Goal of this search: a density of 5.452 g/cm³ for Sc2AlInN4 (I-4m2), with a tolerance of 0.008 g/cm³. The setting varied is biaxial strain in the (100) plane. Calculations use PBEsol in CP2K 2026.2. For this search, the available settings are -0.8, 0, +0.8 and +1.6 %. Values in between cannot be calculated.

Run one is at +0.8 %. It yields 5.351 g/cm³. We know that stretching a crystal usually lowers its density. The current value is too low. This points to 0 % as the next setting. The result is 5.402 g/cm³. Next comes a linear estimate. The last two runs point to about -0.78 %. At -0.8 %, the closest setting, the result is 5.454 g/cm³. It meets the tolerance. In total the search took three runs.

Below, the same runs are shown as a table, from first to last.

| strain (%) | density (g/cm³) |
|---|---|
| 0.8 | 5.351 |
| 0 | 5.402 |
| -0.8 | 5.454 |